Sought: which of 8 crystals of space group P3m1 has a density of states near the Fermi level of 0.58 states/eV per atom, within 0.03 states/eV per atom. The density of states near the Fermi level is calculated with PBEsol in VASP, one candidate at a time.

Values of volume per atom from earlier calculations are given for each candidate in the table below.

```
candidate  volume per atom (Å³)
MgGeSbN                    20.5
Ti2WCN2                     9.7
MgCo3O4                    11.2
CuBiTe2                    31.6
Ge3SnPb4                   32.9
NbSi2SnC2                  14.6
TaSn2B                     20.3
MnCrGeP                    12.3
```

The choice was guided by earlier results for crystals of space group P3m1: where the volume per atom is larger, the density of states near the Fermi level is mostly lower. For MgCo3O4, taken first, the density of states near the Fermi level is 0.90 states/eV per atom. The result is too high, so a crystal with a larger volume per atom is taken next: MgGeSbN, with 20.5 Å³. It gives 0.11 states/eV per atom. Linear estimate: a volume per atom of about 15.0 Å³. Nearest remaining candidate: NbSi2SnC2, at 14.6 Å³. Result: 0.69 states/eV per atom. Above target, so the next candidate has a larger volume per atom: TaSn2B at 20.3 Å³, giving 0.27 states/eV per atom. Between 14.6 Å³ and 20.3 Å³ is where the volume per atom of the wanted crystal is expected to lie, according to the results obtained and the rule followed. No untried candidate is found there, so the search is ended without a match. Of the crystals computed, NbSi2SnC2 came closest, at 0.69 states/eV per atom. In total, four runs were made.